# Searching crystals of space group R-3m for a wanted longitudinal speed of sound

Which of 16 crystals of space group R-3m has a longitudinal speed of sound of 3.863 km/s, within 0.200 km/s? We calculate the longitudinal speed of sound with PET-OMAD-S in UPET 0.3.1, one candidate at a time. Earlier calculations give the mean nearest-neighbour distance of each candidate, as the following table lists.

| candidate | mean nearest-neighbour distance (Å) |
|---|---|
| YZrN2 | 2.314 |
| Sc2AlGa3 | 2.754 |
| Al2AsP | 2.543 |
| SiSn3S8 | 2.433 |
| RbLuTe2 | 3.175 |
| ZrNb2B6 | 2.009 |
| AgHF2 | 1.468 |
| CaSi2 | 2.623 |
| Ge2SeS | 2.705 |
| ScZr2B6 | 2.045 |
| Zn3In2 | 2.676 |
| AuSbS2 | 2.685 |
| In2TeS | 2.892 |
| ScCuTe2 | 2.823 |
| TiTaAl2Ru4 | 2.613 |
| PbSnS2 | 2.892 |

The choice follows a trend from earlier results for crystals of space group R-3m: those with a larger mean nearest-neighbour distance mostly have a lower longitudinal speed of sound.

Starting with RbLuTe2, we find a longitudinal speed of sound of 2.827 km/s. The result lies below the target. We therefore turn to In2TeS, whose mean nearest-neighbour distance of 2.892 Å is smaller, and obtain 3.446 km/s. The last two points, on a straight line, place the target near a mean nearest-neighbour distance of 2.701 Å. We choose Ge2SeS, whose mean nearest-neighbour distance of 2.705 Å comes closest, and obtain 4.626 km/s. From a straight line through the last two results, the target corresponds to a mean nearest-neighbour distance of about 2.826 Å. Of the crystals left, ScCuTe2 (2.823 Å) fits best and returns 3.840 km/s. This value meets the target of 3.863 km/s, so the search has found its crystal.